We seek, among 12 films that contain gallium, one with an ionisation energy of 6.339 eV (tolerance 0.050 eV). Candidates are calculated one by one with HSE06@PBE in GPAW 26.7.0. Before these calculations, the structures were relaxed with PBEsol.

The following table lists the band gap for each candidate, taken from earlier calculations.

| candidate | crystal structure | film | band gap (eV) |
|---|---|---|---|
| AlGaInN3(11-20) | P3m1 | 6.5 Å | 2.2 |
| Ga3AlN4(11-20) | P3m1 | 7.9 Å | 3.2 |
| GaAlN2(010) | Cm | 4.7 Å | 2.9 |
| Ga3AsP2(100) | Imm2 | 5.8 Å | 0.9 |
| AlGa4InAs2P4(010) | Cm | 5.9 Å | 0.7 |
| GaAlAs2(11-20) | R3m | 14.0 Å | 1.4 |
| AlGa2InS6(010) | Cm | 7.4 Å | 1.7 |
| Al2Ga4Sb3As3(11-20) | – | 8 Å, Sb at the surface | 1.0 |
| AlGaInAs3(010) | Cm | 8.2 Å | 1.7 |
| AlGaAg2As2I2(100) | C2 | 6.1 Å | 1.8 |
| Al4GaP5(100) | Imm2 | 5.8 Å | 1.0 |
| Ga2Se3(010) | Cc | 11.7 Å | 2.1 |

For films that contain gallium, earlier results show the ionisation energy is mostly higher where the band gap is larger. That points the way. The first candidate is AlGaInAs3(010). Its ionisation energy comes out at 5.446 eV. Below target, so the next candidate has a larger band gap. This is GaAlN2(010), at 2.9 eV, giving 6.342 eV. The result agrees with the target of 6.339 eV within the tolerance, so this is the crystal sought.